Using LDA in SIESTA, we search for the pressure at which NbW2MoSe8 (Imm2) has a mean nearest-neighbour distance of 2.523 Å, to within 0.001 Å. Calculations are available only at 0, 1.5, 3 and 4.5 GPa.

Starting at 1.5 GPa, we obtain 2.533 Å.

The value so far is too high. Since pressure usually brings the atoms closer together, the next run used 4.5 GPa, which gave 2.523 Å.

The result meets the target of 2.523 Å within the tolerance, ending the search after two runs.